Calculations with PBEsol+D3 in GPAW are used, one candidate at a time, to find which of 10 crystals that contain silicon has a minimum direct gap of 1.0 eV to within 0.1 eV.

The table below lists the mean nearest-neighbour distance of each candidate, taken from earlier calculations.

```
candidate,structure,mean nearest-neighbour distance (Å)
ZnBeSi2As4,I-42m,2.2742
CdSiP2,I-42d,2.3123
SiC,P6_3mc,1.8847
SiSe2,CdI2 type,2.4566
SiC,zinc blende,1.8857
CdSiAs2,I-42d,2.4141
Na2SiO3,Cmc2_1,1.8484
ZnSiAs2,I-42d,2.3703
Si2N2O,Cmc2_1,1.6758
SiS2,Ibam,2.1400
```

Within crystals that contain silicon, earlier results show that the minimum direct gap is mostly smaller where the mean nearest-neighbour distance is larger. This tendency guides the selection.

1. First, Na2SiO3 is calculated, giving a minimum direct gap of 4.3 eV.
2. Next comes ZnSiAs2, chosen for its larger mean nearest-neighbour distance of 2.3703 Å because the last result was too high, and it yields 1.0 eV.

ZnSiAs2 meets the target with 1.0 eV, after two runs.